Objective: find the shear strain between [100] and [010] at which the mean nearest-neighbour distance of YSc2InN4 (P2/m) reaches 2.2617 Å, within 0.0010 Å. Method: PBEsol calculations in the unnamed plane-wave code. Runs are available only at the following settings: 0, +1.5, +3 and +4.5 %.

Run 1 at 0 %: 2.2720 Å. First run at an extreme setting: value too high. Remaining settings are all on one side. Next run: +3 %, result 2.2614 Å. This is within tolerance of the target, and the search ends.